Which of the crystals of two elements has the wanted Debye temperature

One candidate at a time, PBEsol calculations in VASP 6.6.1 give the Debye temperature of 12 crystals of two elements until one reaches 276.2 K, within 10.0 K. The volume per atom of every candidate is known from earlier calculations and listed below.

```
candidate     structure  volume per atom (Å³)
NaSn             P4/mmm                25.253
CoBi          NiAs type                18.041
Mg3Al        Cu3Au type                20.627
PtSe2              Pa-3                19.290
ZnIr          CsCl type                13.436
Ni3Tc        Cu3Au type                11.300
K2S        antifluorite                32.998
CrW3              Fm-3m                14.679
MgF2             rutile                10.894
AuP2             P2_1/c                18.456
MgAg3        Cu3Au type                16.979
CoSi              P2_13                10.548
```

Among crystals of two elements, those with a larger volume per atom mostly have a lower Debye temperature, according to earlier results. The choice follows that.

NaSn comes first, with a Debye temperature of 233.7 K. Below target, so PtSe2 is chosen for its smaller volume per atom of 19.290 Å³. It yields 243.2 K. To bring the value up, the next candidate has a smaller volume per atom: CoBi (18.041 Å³). It returns 280.1 K. That matches 276.2 K within the tolerance, so this is the crystal.